Identifying a candidate with the required minimum direct gap among crystals of space group Fm-3m

Among 8 crystals of space group Fm-3m, one is sought whose minimum direct gap equals 2.4 eV to within 0.2 eV. Calculations with PW91 in ABINIT are made for a single candidate at a time. Note on method: the structures were relaxed with PBEsol ahead of, and independently of, the calculations reported here.

The table below lists the known mean atomic mass of each candidate.

```
candidate   mean atomic mass (u)
K2NbBiO6                   47.61
Ba2ZrTiO6                  50.97
KNa2AlF6                   22.60
KNa2BiF6                   40.80
K2NbSbO6                   38.89
K2TaNbO6                   44.80
Cs2InAgCl6                 70.12
KNa2ScF6                   24.40
```

Earlier results for crystals of space group Fm-3m show that those with a higher mean atomic mass mostly have a smaller minimum direct gap, and this guides the choice of candidates.

1. The search starts with K2NbBiO6, which gives 0.5 eV.
2. This is too low, so a crystal with a lower mean atomic mass comes next: K2NbSbO6, whose mean atomic mass is 38.89 u. It gives 2.4 eV.

The result is within tolerance of the target, which identifies this as the crystal sought.